# Finding the thickness of a film with (110) faces at which ZnTe (zinc blende) reaches a given minimum direct gap

At which thickness of a film with (110) faces does the minimum direct gap of ZnTe (zinc blende) reach 3.222 eV, within 0.030 eV? Calculations with PBE0@PBE in GPAW answer this. The geometries come from an earlier PBEsol relaxation. The calculations are limited to 4.3, 8.6, 13 and 17.3 Å.

First result: 3.451 eV, at 8.6 Å. That is too high, and one run does not show which way to go, so a second run follows at 17.3 Å. It gives 3.203 eV. That matches 3.222 eV within tolerance, so the search stops here, after two runs.